The question is which of 9 crystals that contain fluorine reaches a Young's modulus of 48.0 GPa, within 1.0 GPa. I compute the candidates one by one with vdW-DF-cx in SIESTA 5.4.2.

The table gives the volume per atom of each candidate, taken from earlier calculations.

\begin{tabular}{lrr}
\hline
candidate & structure & volume per atom (Å³) \\
\hline
Na4BrF3 & Pm-3m & 17.77 \\
NaF & rock salt & 13.08 \\
CaSiF6 & Fm-3m & 15.60 \\
Cs2NaYF6 & Fm-3m & 18.78 \\
Na2BrF & P4/mmm & 21.46 \\
TiSnF8 & Cmmm & 13.06 \\
Rb2NaYF6 & Fm-3m & 17.83 \\
Na4Br3F & Pm-3m & 24.50 \\
Ba2CuO2F & R-3m & 21.51 \\
\hline
\end{tabular}

In earlier results for crystals that contain fluorine, the Young's modulus mostly falls as the volume per atom rises, so a larger volume per atom points to a lower Young's modulus. I picked candidates on that basis. The first candidate is TiSnF8, with a Young's modulus of 94.2 GPa. Since the value is above the target, I choose Ba2CuO2F, whose volume per atom is larger at 21.51 Å³. Its result is 35.4 GPa. A linear estimate gives a volume per atom of about 19.70 Å³. The nearest remaining candidate is Cs2NaYF6 with 18.78 Å³, and its result is 48.3 GPa. This is the crystal I was looking for.